The aim is to find the pressure at which the longitudinal speed of sound of CsCl (CsCl type) reaches 3.917 km/s, within 0.060 km/s. This is determined from PET-OMAD-S calculations in UPET. Only the following settings can be computed: 0, 1.5, 3, 4.5 and 6 GPa.

At 0 GPa, the first calculation gives 2.774 km/s. Starting from an extreme setting gave a value that is too low. That leaves settings on one side only, and the next run, with 1.5 GPa, gives 3.164 km/s. A linear estimate based on the last two runs gives roughly 4.4 GPa. The next run uses 4.5 GPa, nearest to that, and yields 3.695 km/s. From a straight line through the two latest points, the target lies at about 5.8 GPa. At 6 GPa, the nearest setting, the result is 3.898 km/s. With this result the target of 3.917 km/s is met within the tolerance, after four runs in total.